## Selecting a crystal by its mean nearest-neighbour distance from among crystals of space group P-43m that contain nitrogen

The task is to find, among 14 crystals of space group P-43m that contain nitrogen, a crystal with a mean nearest-neighbour distance of 2.1408 Å, within 0.0200 Å. Candidates are calculated one after another with SevenNet-l3i5 in SevenNet 0.13.0.

The candidates and their known mean atomic mass are as follows.

\begin{tabular}{lr}
\hline
candidate & mean atomic mass (u) \\
\hline
Sc3GaN4 & 32.58 \\
Ga4P3N & 48.23 \\
B4PN3 & 14.53 \\
B4P3N & 18.77 \\
In4Sb3N & 104.82 \\
Y3GaN4 & 49.06 \\
TiAl3N4 & 23.11 \\
ScIn3N4 & 55.68 \\
Ga3InN4 & 47.50 \\
AlIn3N4 & 53.43 \\
GaAl3N4 & 25.84 \\
Al4P3N & 26.86 \\
Cu4HN & 44.87 \\
Cu4NF & 47.86 \\
\hline
\end{tabular}

In earlier results for crystals of space group P-43m that contain nitrogen, the mean atomic mass and the mean nearest-neighbour distance mostly rise together: a higher mean atomic mass goes with a larger mean nearest-neighbour distance. This is used to select the next candidate.

1. For B4PN3, taken first, the result is 1.6398 Å.
2. The result falls short of the target. The next candidate therefore has a higher mean atomic mass: ScIn3N4 (55.68 u), which gives 2.1388 Å.

With this value the target of 2.1408 Å is met within the tolerance, and this crystal is taken as the one sought.